Among 9 crystals that contain zinc, one with a minimum direct gap of 4.087 eV, to within 0.090 eV, is sought. Each candidate is calculated in turn with G0W0@PBE in VASP. Geometries were taken from a prior relaxation with PBEsol.

The table lists the known mean atomic mass of every candidate.

```
candidate  structure  mean atomic mass (u)
MgZnTe2O8         P2                    39
MgZnTe2        P-4m2                    86
ZnSiO3           R-3                    28
CaZn2P2        P-3m1                    47
NaZnP         P4/nmm                    40
Zn4SeS3         P3m1                    55
KLaZnH6         P3m1                    28
CaZn2CdO4       Amm2                    43
ZnSiN2          R-3m                    30
```

The choice among crystals that contain zinc is guided by earlier results. Within crystals that contain zinc, a higher mean atomic mass mostly comes with a smaller minimum direct gap. MgZnTe2O8 comes first and gives a minimum direct gap of 3.200 eV. The target lies above this value, so ZnSiO3, at a lower mean atomic mass of 28 u, is calculated next: 6.319 eV. The target lies below this value, so ZnSiN2, at a higher mean atomic mass of 30 u, is calculated next: 4.038 eV. This is the crystal that was looked for, and the search ends.